## Finding the biaxial strain in its plane that gives ZrHfSe4 (single layer) a chosen minimum direct gap

At what biaxial strain in its plane does the minimum direct gap of ZrHfSe4 (single layer) come to 1.480 eV, within 0.020 eV? To answer this, we carried out HSE06@PBE calculations with GPAW. The crystal structures used here had been relaxed beforehand with PBEsol. The setting can take only the values 0, +0.8, +1.6 and +2.4 %, and no other values were available for the calculations.

Starting at 0 %, we obtain 1.260 eV. Because the first run was made at an extreme setting and its value came out too low, the search can move in one direction only. With +1.6 %, the result is 1.491 eV. This is within the tolerance of the target, and the search ends here. Between the runs, an interpolated estimate for exactly 1.480 eV is about +1.524 %.